Target: a volume per atom of 16.456 Å³ for TiW4 (Fmmm), within 0.030 Å³. Variable: biaxial strain in the (001) plane. Method: PET-OMat-S in UPET. The calculations can be done at -1.6, -0.8, 0, +0.8 and +1.6 % and at no other setting.

Start at -1.6 %. Result: 15.913 Å³. Because stretching a crystal usually gives it more volume and the current value is too low, the next setting to try is 0 %. This yields 16.187 Å³. By a linear estimate the target lies near +1.57 %. The nearest setting available is +1.6 %. Result: 16.457 Å³. The target was 16.456 Å³. This result is within the tolerance, so the search ends.

For reference, all runs are shown below in order of execution.

```
strain (%)  volume per atom (Å³)
-1.6                      15.913
0                         16.187
1.6                       16.457
```